Among 9 point defects in crystals that contain oxygen, one with a change in volume per atom of 2.055 % within 0.200 % is sought. Each candidate is calculated separately using PBEsol in VASP 6.6.1. Values of the distance to the site's neighbours from earlier calculations are available for the candidates and are summarised below.

| candidate | crystal structure | defect | mean distance to neighbours (Å) |
|---|---|---|---|
| SrFeCO2 | P4/mmm | 16.7% N | 1.7883 |
| ZrHf3O8 | Pmm2 | Nb-doped, cell of 24 atoms | 2.0111 |
| Li2NbBiO6 | R-3 | 25% Sn | 2.0717 |
| Hf2SiSnO8 | I-4m2 | V-doped, cell of 24 atoms | 1.9225 |
| VAgSeO | Pmm2 | 25% N | 1.8258 |
| HfWO5 | Pmm2 | 10% N | 2.0175 |
| Li2TaNbO6 | R3 | Re-doped, cell of 40 atoms | 1.9537 |
| AlGaIn2O6 | R3 | Hg-doped, cell of 40 atoms | 2.2620 |
| LiTaO3 | Cmcm | Br-doped, cell of 30 atoms | 2.7138 |

Earlier results for point defects in crystals that contain oxygen show that those with a larger distance to the site's neighbours mostly have a larger change in volume per atom. This was used to guide the choice.

For the first candidate, SrFeCO2 with 16.7% N, the result is -0.666 %. The value is below the target, and HfWO5 with 10% N, with a larger distance to the site's neighbours of 2.0175 Å, is tried next. It gives 2.092 %. This is the crystal being searched for, and the search ends after two runs.